Which pressure gives BaZrN2 (P4/nmm) a minimum direct gap of 0.698 eV? We accept any result within 0.010 eV. To find out, we run PBEsol calculations in PySCF. The crystal structures were relaxed before these calculations. This was done with another method, r2SCAN. Keep in mind that only a few settings are available. They are 0, 4, 8, 12 and 16 GPa.

We begin at 0 GPa. The first run gives 0.901 eV. The first run sat at one end of the range of settings, and its result came out too high. That leaves settings on one side only. The next run, at 8 GPa, gives 0.797 eV. Let us use a straight line through the last two results. It suggests about 15.6 GPa. The closest setting we can run is 16 GPa. The result there is 0.699 eV. We have hit the target within the tolerance. The search is over.